Among 10 crystals that contain cadmium, we look for a formation energy of -3.0840 eV/atom within 0.0700 eV/atom. Candidates are run one after another with LAK in VASP 6.6.1.

Below, every candidate appears with its known mean atomic mass.

```
candidate	mean atomic mass (u)
CdBr2 (fluorite)	90.7
K4CdSb2 (R-3m)	73.2
CsCdH3 (cubic perovskite)	49.7
CdMoSnO6 (P312)	47.0
CdHg2Se3 (Cmc2_1)	125.1
La2CdSiO6 (R-3)	51.4
Cd4SiSnO8 (P2/m)	51.7
ZrCdN2 (R-3m)	57.9
Ga2CdSe4 (I-4)	81.1
CdPbP2 (I-42d)	95.4
```

For crystals that contain cadmium, earlier results mostly pair a higher mean atomic mass with a higher formation energy. Candidates are picked with this in mind.

The first candidate is CdHg2Se3, with a formation energy of -0.3149 eV/atom. Above target, so we choose a lower mean atomic mass. La2CdSiO6 (51.4 u) gives -3.0612 eV/atom. That matches the target of -3.0840 eV/atom, and the search among crystals stops here.